The aim was to find the biaxial strain in the (001) plane for which InSb (I-4m2) has a mean nearest-neighbour distance of 3.015 Å, to a tolerance of 0.003 Å. Calculations were carried out with PBEsol in VASP. Runs are available at -0.8, 0, +0.8 and +1.6 % and at no other settings.

An initial calculation at +0.8 % returned 3.035 Å. The current result was too high, and given that stretching a crystal usually moves its atoms apart, the appropriate next setting was 0 %. This run returned 3.014 Å. The result is within the tolerance, and no further runs were needed. In total the search took two runs. By interpolation, the precise value of 3.015 Å corresponds to about +0.038 %.